# A hunt through crystals that contain zirconium for a target longitudinal speed of sound

Here the goal is a longitudinal speed of sound of 6.63 km/s, to within 0.10 km/s, and the candidates are 9 crystals that contain zirconium. Using PET-OMat-S in UPET 0.3.1, we calculate them one at a time. We can start from earlier results, which give the following values of volume per atom for the candidates.

| candidate | structure | volume per atom (Å³) |
|---|---|---|
| Zr4HfTi2WN8 | I4/mmm | 11.3 |
| ZrZn3 | Cu3Au type | 16.9 |
| ZrTi4N5 | R-3m | 10.1 |
| ZrPdSi2 | Pmn2_1 | 15.9 |
| SrZrN2 | R-3m | 14.7 |
| ZrW2N3 | P-3m1 | 10.9 |
| ZrTiW2Si4 | Pmm2 | 15.8 |
| Zr5SiN8 | F-43m | 12.9 |
| Ca2ZrPtO6 | C2/m | 12.4 |

Past results for crystals that contain zirconium point the way, since a larger volume per atom in these crystals has mostly come with a lower longitudinal speed of sound. The first candidate is ZrTiW2Si4, with a longitudinal speed of sound of 5.22 km/s. That falls short of the target, which points to a smaller volume per atom. The choice is Zr5SiN8, with a volume per atom of 12.9 Å³, and it comes out at 7.76 km/s. The last two results, joined by a straight line, reach the target at a volume per atom of about 14.2 Å³. Among the remaining crystals, SrZrN2 is nearest with 14.7 Å³, giving 6.96 km/s. So the search closes without a find. To reach the target of 6.63 km/s, the guiding rule and the numbers gathered so far call for a volume per atom between 14.7 Å³ and 15.8 Å³. None of the candidates left to try sits there, and the nearest value we saw was 6.96 km/s, for SrZrN2.